### Finding the biaxial strain in the (0001) plane that sets the mean nearest-neighbour distance of Sb2S3 (R-3m)

Which biaxial strain in the (0001) plane brings the mean nearest-neighbour distance of Sb2S3 (R-3m) to 2.6937 Å? We accept results within 0.0006 Å. Each run is done with the unnamed plane-wave code at the PBE+D3(BJ) level. Runs are only possible at -1.5, -1, -0.5 and 0 %.

We start at 0 %. The result is 2.7064 Å. The search stands at a value that is too high. It is known that stretching a crystal usually moves its atoms apart. Following that, the next setting is -1 %. It gives 2.6979 Å. A linear estimate from the last two points puts the target near -1.49 %. We run -1.5 %, the closest setting. It gives 2.6937 Å. That is within the tolerance of the target. The search ends here.